Which of 10 crystals of the NiAs type has a lattice parameter a of 3.5586 Å, within 0.0400 Å? To answer this, the lattice parameter a of one candidate after another is calculated with vdW-DF-cx in SIESTA.

The mean atomic mass of each candidate is known beforehand and appears in the table below.

```
candidate  mean atomic mass (u)
TiS                        40.0
ZnS                        48.7
PbSe                      143.1
IrPb                      199.7
NiTe                       93.1
PtTe                      161.3
GeSe                       75.8
BaS                        84.7
PtGe                      133.9
AlCu                       45.3
```

Previous work on crystals of the NiAs type indicates that a higher mean atomic mass usually accompanies a larger lattice parameter a. This relation helps decide which candidate to try next.

For PbSe, the first candidate, the result is 4.2562 Å. To bring the value down toward the target, we move to a lower mean atomic mass with GeSe, whose mean atomic mass is 75.8 u. Its result is 3.9274 Å. Since the last result is too high, TiS is chosen next for its lower mean atomic mass of 40.0 u. The calculation gives 3.2290 Å. Joining the last two results with a straight line points to a mean atomic mass of about 56.9 u. Among those still untried, ZnS (48.7 u) is nearest, and its result is 3.5839 Å. The result falls within the tolerance, so this crystal is the one sought, found after four runs.